# Screening crystals of space group P3m1 by transverse speed of sound

Among 11 crystals of space group P3m1, we seek one with a transverse speed of sound of 2.14 km/s, allowing a deviation of 0.08 km/s. Each candidate is calculated separately with MACE-MPA-0, using MACE 0.3.16. The following table lists the candidates together with their mean nearest-neighbour distance, which earlier calculations had already provided.

```
candidate,mean nearest-neighbour distance (Å)
ZrTiMo2N4,2.1746
ZrHfTiSe6,2.6751
Mg8Hg4Te7Se4S,2.6942
Al2Ga4As5P,2.4572
CuAgIrMo,2.6931
AlAuSe2,2.4553
Al3SbAsP,2.4566
MgZrN2,2.1097
CaZnO2,2.0630
Mg3Cd3SeS5,2.5225
AlIn2As3,2.5690
```

The choice of candidates followed a trend seen in earlier results for crystals of space group P3m1, where a larger mean nearest-neighbour distance mostly comes with a lower transverse speed of sound. The search starts with ZrTiMo2N4, whose transverse speed of sound comes out at 4.45 km/s. Since the value lies above the target, the search moves to a larger mean nearest-neighbour distance and takes Mg8Hg4Te7Se4S (2.6942 Å), which yields 1.71 km/s. The last two results, joined by a straight line, point to a mean nearest-neighbour distance of about 2.6127 Å. Since AlIn2As3 comes nearest among those left, with 2.5690 Å, it is calculated next and gives 2.17 km/s. That result matches the target of 2.14 km/s, so this crystal is the one that was sought.